Which of 8 films that contain manganese has a net spin moment per atom of 1.56 μB, within 0.06 μB? I worked through them one at a time with LDA (VWN) calculations in FLEUR. I took the crystal structures from an earlier relaxation with PBEsol and did not relax them again. For each candidate, the density of states near the Fermi level is known from earlier calculations and is shown below.

| candidate | crystal structure | film | DOS within 0.2 eV of the Fermi level (states/eV per atom) |
|---|---|---|---|
| MnRh(110) | – | 8 Å, Mn at the surface | 1.116 |
| MnS(001) | rock salt | 9.9 Å | 0.767 |
| MnFeNi2(001) | – | 8 Å, Mn at the surface | 1.055 |
| MnRh2Re(110) | – | 8 Å, Re at the surface | 1.337 |
| NbMnP(010) | Pnma | 7.1 Å | 0.950 |
| MnZn(110) | CsCl type | 10.4 Å | 0.850 |
| MnPd(110) | CsCl type | 17.4 Å | 0.545 |
| Li2Mn(0001) | – | 15 Å, Mn at the surface | 0.778 |

Among films that contain manganese, a higher density of states near the Fermi level has mostly gone with a smaller net spin moment per atom in earlier results. I relied on that when picking candidates.

The first candidate is NbMnP(010), and its net spin moment per atom comes out as 0.40 μB.

To bring the value up, MnPd(110) is chosen for its lower density of states near the Fermi level (0.545 states/eV per atom). Result: 2.19 μB.

Fitting a straight line to the last two results, the target should be at a density of states near the Fermi level of roughly 0.688 states/eV per atom. The closest remaining candidate is MnS(001) (0.767 states/eV per atom), which gives 2.05 μB.

Since the value is too high, the next choice is MnZn(110), whose density of states near the Fermi level is higher at 0.850 states/eV per atom. The result is 1.52 μB.

This is the one, and the search ends here.